## The defect formation energy of indium interstitials in crystals that contain phosphorus and the search for a match

Among 8 indium interstitials in crystals that contain phosphorus, we seek one whose defect formation energy is 3.918 eV, within 0.070 eV. Calculations with PBEsol in VASP 6.6.1 check the candidates one at a time.

For each candidate, the maximum shift of a host atom comes from earlier calculations. They are listed here.

```
candidate,crystal structure,defect,max. shift of a host atom (Å)
InB4Sb4P,I-4,"In interstitial, cell of 31 atoms",1.10
GaIn3SbP3,Pm,"In interstitial, cell of 33 atoms",2.57
Ga2In3As4P,R3m,"In interstitial, cell of 31 atoms",2.69
GaInSbP,R3m,"In interstitial, cell of 29 atoms",2.61
Ga3InAsP3,Cm,"In interstitial, cell of 33 atoms",1.63
Al2GaInP4,Pm,"In interstitial, cell of 33 atoms",2.88
Al2GaIn2P5,Cm,"In interstitial, cell of 31 atoms",2.30
GaIn5P6,P3m1,"In interstitial, cell of 37 atoms",2.69
```

A rule of thumb guides the next pick. In earlier results for indium interstitials in crystals that contain phosphorus, those with a larger maximum shift of a host atom mostly have a lower defect formation energy.

The search begins with the In interstitial in Al2GaInP4. The calculation gives 2.959 eV. Too low. The In interstitial in Al2GaIn2P5 has a smaller maximum shift of a host atom, namely 2.30 Å, so it comes next. It gives 3.511 eV. A linear estimate puts the ideal maximum shift of a host atom at about 1.87 Å. Among those left, the In interstitial in Ga3InAsP3 is nearest with 1.63 Å. It gives 4.051 eV. The search ends here without a match. Going by the results so far and the rule behind the search, the wanted crystal should have a maximum shift of a host atom between 1.63 Å and 2.30 Å. None of the untried candidates falls in that range. The closest result came from the In interstitial in Ga3InAsP3, at 4.051 eV.